Target: formation energy of −2.05 eV/atom, tolerance 0.10 eV/atom, among 12 crystals that contain tin. Formation energy is computed per candidate, using SevenNet-l3i5 in SevenNet 0.13.0. Earlier calculations supply volume per atom for all candidates, listed below.

```
candidate,structure,volume per atom (Å³)
GeSn2C,R3m,20.467
Ta2Sn2Pb4O13,Imm2,14.803
Ge5Sn3,P-43m,27.633
Cd2SiSnP4,I-4,23.948
Zr2GeSnO8,Immm,12.261
HfSn3O8,Amm2,11.826
Mg2Ti3SnO10,Cm,12.151
AuSn4,Ccce,26.334
Cu2SnS3,Cc,20.461
BaTi2SnO6,P4/mmm,12.778
MgSn2TeO6,Fm-3m,12.819
PtSn3Se2S6,C2,24.175
```

Earlier results for crystals that contain tin show that a larger volume per atom mostly comes with a higher formation energy. This guides the choice of candidate.

Starting with Cu2SnS3, the formation energy comes out as −0.34 eV/atom. This is too high, so a crystal with a smaller volume per atom comes next: HfSn3O8, whose volume per atom is 11.826 Å³. It gives −1.99 eV/atom. Match found after two runs: this is the crystal that was sought.